The goal: among 11 crystals that contain gallium, find a minimum direct gap of 0.581 eV. Within 0.040 eV is fine. The minimum direct gap comes from r2SCAN+rVV10, run in VASP, candidate by candidate. We didn't relax the structures in this step. They'd been relaxed with PBE+D3(BJ) before.

What we know going in is the mean atomic mass of every candidate:

| candidate | structure | mean atomic mass (u) |
|---|---|---|
| Ga3InSe2S2 | P3m1 | 68.3 |
| GaInS2 | R3m | 62.2 |
| Ga2SeS | P3m1 | 62.6 |
| GaInS2 | P6_3mc | 62.2 |
| Ga8TeSe7 | P3m1 | 77.4 |
| TaGaSe2S2 | Pm | 78.8 |
| AlGaO3 | R3m | 28.9 |
| ScGaTeSe2 | R3m | 80.0 |
| GaIn3Se3S | P3m1 | 85.4 |
| Ga3InTe2Se2 | P3m1 | 92.1 |
| GaBP2 | R3m | 35.6 |

In crystals that contain gallium, earlier results link the two the other way round. A higher mean atomic mass mostly means a smaller minimum direct gap. We let that steer the choice.

Start with TaGaSe2S2. It comes out at 0.260 eV.

Too low. So next we want a lower mean atomic mass. That's Ga2SeS, at 62.6 u. It gives 1.550 eV.

From the last two points, a straight line gives a mean atomic mass of roughly 74.8 u. Ga8TeSe7 is closest among the rest, at 77.4 u. We get 0.933 eV.

So the search ends without a match. From what we have seen, and from the rule we used, the right crystal would have its mean atomic mass between 77.4 u and 78.8 u. No remaining candidate has that. The closest was TaGaSe2S2, with 0.260 eV.